## A search over crystals of three elements for a chosen value of minimum direct gap

We have 13 crystals of three elements and want one with a minimum direct gap of 2.515 eV, allowing 0.100 eV. Calculations with r2SCAN+D3(BJ) in the unnamed code are made for one candidate at a time. The crystal structures used here had been relaxed beforehand with PBE. Each candidate's mean atomic mass is already available. The table below collects these values.

```
candidate,mean atomic mass (u)
V3Bi3N8 (Pm),63.7
Ga3InN4 (Cm),47.5
Zr3SiO8 (Pmm2),35.8
GaIn2N3 (Cm),56.9
SrCaGe (Pnma),66.8
ScAlN2 (C2),25.0
YScN2 (C2),40.5
Zn3CdO4 (P3m1),46.6
HfTi3O8 (C2/m),37.5
SrCaSi (Pnma),51.9
ScInN2 (C2),46.9
Zr3TiO8 (Pmm2),37.5
SnSiO4 (Cmmm),35.1
```

Among crystals of three elements, a higher mean atomic mass has mostly gone together with a smaller minimum direct gap in earlier results, and this guides our choice.

The search opens with HfTi3O8. Its minimum direct gap is 2.281 eV. Since we are below the target, we choose a crystal with a lower mean atomic mass. SnSiO4, at 35.1 u, gives 2.515 eV. That is close enough to the target of 2.515 eV, so this crystal is our answer.